## Adjustment of strain along [001] under uniaxial stress to set the mean nearest-neighbour distance of Fe2Ni4PdPt (Amm2)

The mean nearest-neighbour distance of Fe2Ni4PdPt (Amm2) was to be brought to 2.4718 Å, within 0.0004 Å, by choice of the strain along [001] under uniaxial stress. The runs used PBEsol in VASP. Only the settings -1.5, -1, -0.5 and 0 % were available for the runs.

The run at 0 % came first and gave 2.4804 Å. The next setting, -0.5 %, was chosen on the side indicated by the fact that stretching a crystal usually moves its atoms apart, as the value so far was too high. It gave 2.4774 Å. A straight line through the last two runs reached the target at about -1.43 %. The nearest setting available, -1.5 %, gave 2.4720 Å. The result fell within the tolerance, and no further runs were needed.